## The mean nearest-neighbour distance of crystals of three elements: a targeted search

The question is which of 12 crystals of three elements has a mean nearest-neighbour distance of 1.597 Å, within 0.060 Å. We calculate the mean nearest-neighbour distance for one candidate at a time, with PBE+D3(BJ) in the unnamed code.

The following table gives the known mean atomic mass of the candidates.

```
candidate	mean atomic mass (u)
CuScO2 (P4/mmm)	35.1
AsPO4 (Pnma)	28.3
Ta2Br5Cl3 (Cm)	86.8
GeSnSe4 (P-3m1)	84.5
AlHO2 (Cmc2_1)	15.0
CdSnO3 (R-3)	55.8
MnBi2Te4 (R-3m)	140.5
Cd3Br5Cl (Cm)	85.8
Zn3CdSe4 (I-42m)	78.1
Nb2Se3S (P-6m2)	75.8
AlAuBr4 (R-3m)	90.6
BiSbTe3 (P2/m)	142.7
```

Earlier results for crystals of three elements show that those with a higher mean atomic mass mostly have a larger mean nearest-neighbour distance. This guides the choice of the next candidate.

1. Run 1: Nb2Se3S, which gives 2.552 Å.
2. Too high. The next candidate should have a lower mean atomic mass, so we take AlHO2, whose mean atomic mass is 15.0 u. Result: 1.448 Å.
3. The last two results, on a straight line, point to a mean atomic mass of roughly 23.2 u. Among those left, AsPO4 is closest (28.3 u). Result: 1.594 Å.

This crystal is therefore the one we were looking for, and the search ends after three runs.